You vary the thickness of a film with (001) faces for MgO (rock salt) until its band gap comes to 5.04 eV within 0.01 eV. The calculations run in VASP with HSEsol. The crystal structures were relaxed with PBE before these calculations. You can run the calculation only at 4.2, 8.5, 12.7 and 17 Å.

The search begins at 8.5 Å, which gives 4.93 eV. The value is below the target. A single run gives no direction, so you try 12.7 Å next and get 5.01 eV.

The last step went the right way but not far enough, so the next run goes further, to 17 Å. It gives 5.04 eV. That meets the target within the tolerance. The search ends here, after three runs.